# Finding the biaxial strain in the (0001) plane that gives SiC (P3m1) the wanted in-plane stress

For SiC (P3m1), the task is to tune the biaxial strain in the (0001) plane until the in-plane stress is -6.3 GPa to within 1.0 GPa. The calculations were done with Vashishta in LAMMPS. For reference, the setup only allows runs at -2.4, -1.2, +1.2 and +2.4 %.

The first setting tried is +2.4 %, which gives 9.6 GPa. As the value is too high and more stretching needs more tensile stress, the search shifts to +1.2 %. That run gave 5.1 GPa. Going by a straight line through the previous two points, the target should be near -1.8 %. At -2.4 %, the nearest setting on offer, the result is -12.2 GPa. The linear estimate from the last two runs is about -1.2 %. I used the nearest available setting, -1.2 %, and got -5.8 GPa. Good enough, as it's inside the tolerance, and the search ends there.